HfTiSiSnO8 (I-4m2): pressure required for a target effective electron mass

Calculations with r2SCAN in the unnamed plane-wave code serve to find the pressure at which the effective electron mass of HfTiSiSnO8 (I-4m2) equals 2.301 mₑ within 0.010 mₑ. No settings other than 4, 8, 12 and 16 GPa were accessible to the calculations.

A first calculation at 4 GPa gives 2.464 mₑ.

The value from the first run, made at an extreme setting, exceeds the target. With the search thus confined to one side, 12 GPa follows and gives 2.297 mₑ.

With this value inside the tolerance, no further runs are needed.

An interpolation between the runs places exactly 2.301 mₑ at about 11.81 GPa.